Which of the crystals that contain niobium has the wanted longitudinal speed of sound

Task: pick out, from 11 crystals that contain niobium, one with a longitudinal speed of sound of 2.614 km/s (within 0.080 km/s). The longitudinal speed of sound comes from MACE-MPA-0 runs in MACE, one crystal per run. Each candidate's volume per atom is already known from earlier work. Here they are.

```
candidate   structure  volume per atom (Å³)
TiNbW3N5         P3m1                 10.01
Hf3Nb2O10      I4/mmm                 10.79
Sr2NbRuO6        C2/m                 13.07
TaNbC            P3m1                 13.90
Li2NbCr3O8       R-3m                 11.04
TiNbTe2Se2         Pm                 27.24
TaNbN            P31m                 13.67
TiNbVN3          P3m1                  9.65
TaNbCo5Ru        Pmm2                 12.65
Hf2Ta3NbC6         Pm                 11.59
ZrNbC2           Pmmn                 12.24
```

Earlier work on crystals that contain niobium helps here. In those crystals, the longitudinal speed of sound mostly falls as the volume per atom rises. So we pick candidates accordingly.

ZrNbC2 comes first. Its longitudinal speed of sound is 8.707 km/s. A larger volume per atom should bring the value down. So we try TiNbTe2Se2, at 27.24 Å³. The result is 2.642 km/s. This is the crystal we were looking for.